### The lattice parameter c of Ti5Se4 (I4/m) as a function of pressure, and where it meets the target

For Ti5Se4 (I4/m), we look for the pressure that brings the lattice parameter c to 3.399 Å, allowing a tolerance of 0.004 Å. Each run is a calculation with PBEsol in VASP 6.6.1. The calculations are limited to a fixed set of settings, namely 0, 2.5, 5 and 7.5 GPa, and no values in between are available.

Starting at 0 GPa, we find 3.428 Å. The value so far is too high. Since pressure usually shortens the lattice parameters, the next setting should lie on the side this indicates, and so we take 5 GPa, which gives 3.374 Å. If we draw a straight line through the last two points, it meets the target near 2.7 GPa. We take 2.5 GPa, the closest setting we have, and obtain 3.399 Å. That settles it. At 2.5 GPa, the result of 3.399 Å lies within the tolerance, after three runs.